# Finding the strain along [110] under uniaxial stress that gives ZrO2 (P4_2/nmc) a chosen uniaxial stress

Calculations with PET-OMat-S, run in UPET 0.3.1, can tell us at which strain along [110] under uniaxial stress the uniaxial stress of ZrO2 (P4_2/nmc) comes to -8.35 GPa, within a tolerance of 0.80 GPa. The calculations can only be carried out at a fixed set of settings, namely -2, -1, +1 and +2 %.

Starting at +2 %, the calculation returns 7.48 GPa.

With the current result too high, physics offers a clear hint: more stretching needs more tensile stress. Following that hint, the search moves to -1 %, which gives -3.95 GPa.

A straight line through the last two runs reaches the target at about -2.2 %. The nearest available setting is -2 %, which gives -7.87 GPa.

With this, the target of -8.35 GPa is met within the tolerance, and no further runs are needed.